**Adjusting pressure to reach a given linear thermal expansion coefficient at 300 K in Mg2Ge (antifluorite)**

Goal: a linear thermal expansion coefficient at 300 K of 11.33 ×10⁻⁶/K for Mg2Ge (antifluorite), within 0.20 ×10⁻⁶/K, set by pressure. All runs are PBEsol calculations in VASP. The available settings are limited to 0, 1.5, 3 and 4.5 GPa. No other values can be run.

The search begins at 0 GPa, with a result of 15.40 ×10⁻⁶/K. The first run already used a setting at the end of the range, and its value came out too high. That leaves only the settings on one side of it, so the next run uses 1.5 GPa. It gives 13.62 ×10⁻⁶/K. A straight-line estimate gives about 3.4 GPa. The nearest setting, 3 GPa, yields 12.34 ×10⁻⁶/K. The last two runs, joined by a straight line, meet the target at roughly 4.2 GPa. The next run is at 4.5 GPa: 11.35 ×10⁻⁶/K. The target is met within the tolerance, which ends the search.

The table below lists all runs described above, in the order in which they were made.

```
pressure (GPa)  linear thermal expansion at 300 K (×10⁻⁶/K)
0                                                     15.40
1.5                                                   13.62
3                                                     12.34
4.5                                                   11.35
```